# Adjusting the strain along [010] under uniaxial stress to give NbAlO4 (C2/m) a chosen transverse strain

Here I looked for the strain along [010] under uniaxial stress that gives NbAlO4 (C2/m) a transverse strain of -0.386 %, allowing a deviation of 0.040 %. All runs used PBEsol in VASP. One thing to be aware of is that the setting cannot be varied freely. Runs are possible at -1.6, -0.8, +0.8 and +1.6 % and at no other values.

At -1.6 %, the starting point, the result is 0.439 %. The current result is too high, and a crystal that is stretched in one direction usually shrinks across it. Putting those two together, the next setting to try was +0.8 %. It gave -0.197 %. From the last two runs, a linear estimate gives about +1.51 %. Taking the nearest available setting, +1.6 %, the result is -0.405 %. This result is within the tolerance, which ends the search.